At what biaxial strain in the (010) plane does the band gap of ScNbO4 (Cmmm) come to 2.162 eV, within 0.009 eV? To answer this, we ran calculations with PBE in GPAW 26.7.0 at a sequence of settings. Only the settings -2.4, -1.2, 0, +1.2 and +2.4 % were available for runs, and no values between them have been computed.

We began at 0 % and obtained 2.126 eV. That was lower than wanted, but one run could not show which way to go, so we probed at +1.2 % as well and found 2.075 eV. A straight line through the last two runs reaches the target at about -0.8 %. The nearest available setting is -1.2 %, and the run there gave 2.166 eV. That is close enough to the target of 2.162 eV, and no further runs were needed.